The aim is to find, among 12 crystals of space group I4/mcm, one with a band gap of 7.96 eV ± 0.20 eV. Candidates are calculated one by one with r2SCAN in VASP. Structures were taken from an earlier relaxation with PBEsol.

Known values of the mean atomic mass for all candidates:

```
candidate  mean atomic mass (u)
YAlO3                     32.78
NaHF2                     15.50
Ni2B                      42.73
NaInTe2                   98.25
Mo5SiB2                   66.18
AuPb2                    203.79
SrTiO3                    36.70
BaSnO3                    60.81
Al2Au                     83.64
Rb3ZnCl5                  55.45
LaAlO3                    42.78
FeGe2                     67.03
```

Earlier data on crystals of space group I4/mcm show a trend. A higher mean atomic mass mostly comes with a smaller band gap. A first calculation on BaSnO3 gives 1.54 eV. This is too low. A crystal with a lower mean atomic mass is next: NaHF2, with 15.50 u. It gives 7.86 eV. This crystal is the one that was looked for.